Finding the pressure that gives BN (P-6m2) the maximum zone-centre phonon frequency without LO shift we want

This example shows how to search for the pressure that brings the maximum zone-centre phonon frequency without LO shift of BN (P-6m2) to 1360.1 cm⁻¹, within 0.4 cm⁻¹. Each run is a rev-vdW-DF2 calculation in CP2K. You cannot pick any setting you like, though. A run can be carried out at 0, 0.5, 1 and 1.5 GPa only.

Starting at 1 GPa, we obtain 1362.7 cm⁻¹. The value is too high, but with only one run we do not yet know which direction to take. A second run at 0.5 GPa gives 1359.9 cm⁻¹. This is within the tolerance, so the search ends here.